Which of the crystals that contain tin has the desired longitudinal speed of sound?

The task is to find, among 12 crystals that contain tin, one whose longitudinal speed of sound equals 4.22 km/s to within 0.07 km/s. Candidates are calculated one after another with PET-OMat-S, using UPET 0.3.1.

For each candidate, the volume per atom is already known from previous calculations:

```
candidate,structure,volume per atom (Å³)
CaCdSn2,P4/mmm,26.302
Li2BeSnS4,I-4,20.039
Ge5SnN8,Pm,13.401
Si3Ge2SnPb2C4,P1,17.733
CsLaSn2S6,P4/mmm,25.901
MnCuAgSnSe4,I-4,25.785
Ca2Sn,antifluorite,36.132
CoCu2SnS4,C2,19.761
Si2Ge3Sn3,P3m1,27.296
Si2SnC,Pmm2,17.888
Si3Sn2C,P3m1,21.277
GeSn3C2,Imm2,20.147
```

Earlier results for crystals that contain tin show that those with a larger volume per atom mostly have a lower longitudinal speed of sound, and this guides the choice among the candidates. Beginning with Si3Sn2C, the longitudinal speed of sound is found to be 5.43 km/s. With the value above the target, Si2Ge3Sn3 is chosen for its larger volume per atom of 27.296 Å³. Its result is 4.23 km/s. The result identifies this crystal as the one sought, which concludes the search.